# Tuning the mean nearest-neighbour distance of BaMoO3 (cubic perovskite) by pressure

Calculations with PW91+U in VASP were used to determine at which pressure the mean nearest-neighbour distance of BaMoO3 (cubic perovskite) came to 2.21 Å, within 0.01 Å. Only the settings 0, 5, 10, 15 and 20 GPa were available for the runs.

The search began at 10 GPa, which gave 2.17 Å. At this stage the result was too low. It is known that pressure usually brings the atoms closer together, so the search moved to 0 GPa. There the value was 2.21 Å. This was within the tolerance, and the search ended there.